At which biaxial strain in the (0001) plane does the mean nearest-neighbour distance of Si5Sn7 (P3m1) reach 2.608 Å, within 0.001 Å? This was determined with PBE calculations in VASP. At -3, -2, -1 and 0 %, and at no other setting, runs could be performed.

At -3 %, the initial value is 2.583 Å. It is known that stretching a crystal usually moves its atoms apart. With the current value too low, -2 % is chosen next and yields 2.592 Å. A straight line through the last two runs reaches the target at about -0.2 %. The nearest available setting is 0 %, which gives 2.608 Å. This lies within the tolerance, so the search ends here.

The table below collects every run from the preceding text, in the order of execution.

```
strain (%),mean nearest-neighbour distance (Å)
-3,2.583
-2,2.592
0,2.608
```